To find the biaxial strain in the (001) plane at which YAs (rock salt) has a Drude plasma energy of 1.81 eV (within 0.03 eV), I did a series of r2SCAN runs with the unnamed code. We can run at -4.5, -3, -1.5 and 0 %, but not at anything in between or beyond those.

At -1.5 %, the starting point, the result was 1.91 eV.

Since the result is above the target and one run says nothing about the direction, I ran a second calculation at -4.5 %, which came to 2.28 eV.

A straight line through the last two runs reaches the target at about -0.7 %. The nearest available setting is 0 %, which gave 1.75 eV.

None of the available settings gets within the tolerance. The target of 1.81 eV sits between the results for -1.5 % and 0 %, adjacent settings, and the better of them is 0 % with 1.75 eV. A linear interpolation suggests the target would be reached at about -0.6 %.